Matching a required elastic constant C44 among crystals that contain barium

Calculations with SevenNet-0 in SevenNet 0.13.0, made for one candidate at a time, are to find which of 16 crystals that contain barium has an elastic constant C44 of 16 GPa, within 3 GPa.

For each candidate the mean nearest-neighbour distance is already known from earlier work of this kind and appears in the table that follows.

| candidate | mean nearest-neighbour distance (Å) |
|---|---|
| BaZrO2 (R3m) | 2.20 |
| Ba2TiTaO6 (Fm-3m) | 2.21 |
| Ba4Sb3 (I-43d) | 3.50 |
| BaNaHfNbO6 (F-43m) | 2.21 |
| BaGeO3 (cubic perovskite) | 2.16 |
| Ba2HfTaO6 (Fm-3m) | 2.24 |
| BaSrHf2O6 (Fm-3m) | 2.26 |
| Ba3Cu3SiGe2 (R32) | 2.80 |
| BaSe (rock salt) | 3.33 |
| Ba3Sn2O7 (I4/mmm) | 2.27 |
| Ba2Zr3PbO9 (P4/mmm) | 2.29 |
| Cs2BaV4O12 (P4/mmm) | 1.94 |
| Ba3SiS (Pm-3m) | 3.18 |
| BaPbS2 (R-3m) | 3.10 |
| Ba2TiNbO6 (P4/mmm) | 2.20 |
| BaCo2AsP (I4mm) | 2.46 |

The choice of candidates rests on earlier results for crystals that contain barium: in these, a larger mean nearest-neighbour distance usually comes with a lower elastic constant C44. BaPbS2 is taken first, with a result of 29 GPa. This is too high, so a crystal with a larger mean nearest-neighbour distance comes next: BaSe, with a mean nearest-neighbour distance of 3.33 Å. It gives 15 GPa. The result agrees with 16 GPa within the tolerance, which identifies this crystal as the one sought.